This section determines, by PBEsol calculations in VASP 6.6.1, the pressure that brings the density of Li3VO4 (Pmn2_1) to 2.81 g/cm³ within 0.03 g/cm³. The set of permitted settings is restricted to 0, 3, 6 and 12 GPa.

Starting at 0 GPa, the result is 2.68 g/cm³.

Present result: too low. Relevant relation: pressure raises the density. Next setting: 3 GPa. Result at 3 GPa: 2.80 g/cm³. The deviation from 2.81 g/cm³ is within the tolerance. The search is complete after two runs.